Which biaxial strain in the (0001) plane gives Ge (P6_3/mmc) the volume per atom we want

What biaxial strain in the (0001) plane puts the volume per atom of Ge (P6_3/mmc) at 23.762 Å³? Within 0.060 Å³ is good enough. We try settings one by one with PBEsol in GPAW. Runs are possible at 0, +1, +2 and +3 %. That's the full list.

Let's begin at +3 %. We get 24.107 Å³. So far the value is too high. We know that stretching a crystal usually gives it more volume. So the next setting is +1 %. It gives 23.333 Å³. Draw a straight line through the last two runs. It hits the target at about +2.1 %. The nearest setting we can use is +2 %. There we get 23.728 Å³. That is close enough to 23.762 Å³. The search is done after three runs.